This part of the data set asks which of 12 crystals of three elements has a net spin moment per atom of 1.953 μB, within 0.080 μB. The net spin moment per atom is calculated for one candidate at a time with PBE in Quantum ESPRESSO. Earlier calculations give the mean nearest-neighbour distance for every candidate, as shown in the following table.

| candidate | structure | mean nearest-neighbour distance (Å) |
|---|---|---|
| VMnO4 | P2_1/c | 1.89 |
| SrRuO3 | I4/mcm | 2.11 |
| Co2PtGe | Heusler | 2.57 |
| CoPd3B2 | Fmm2 | 2.28 |
| CaZrCo10 | P6/mmm | 2.48 |
| Ni2CuO4 | spinel | 1.95 |
| Fe5NiRh4 | P4/m | 2.55 |
| Cr2TeSe | P-6m2 | 2.75 |
| MnCrTe2 | P4/mmm | 2.87 |
| ScMn6Ge6 | P6/mmm | 2.54 |
| Cr2SiO4 | Fddd | 1.75 |
| MnCuO2 | P4/mmm | 2.05 |

Among crystals of three elements, earlier results suggest that a larger mean nearest-neighbour distance mostly goes with a larger net spin moment per atom. The search uses this to choose the next candidate.

1. ScMn6Ge6 is calculated first, with a result of 0.894 μB.
2. Too low, so the next choice is MnCrTe2, whose mean nearest-neighbour distance is larger (2.87 Å). The result is 2.156 μB.
3. Drawing a straight line through the last two points gives a mean nearest-neighbour distance of roughly 2.82 Å for the target, and the nearest remaining candidate, Cr2TeSe (2.75 Å), yields 1.964 μB.

With this result the search is complete. It took three runs in total.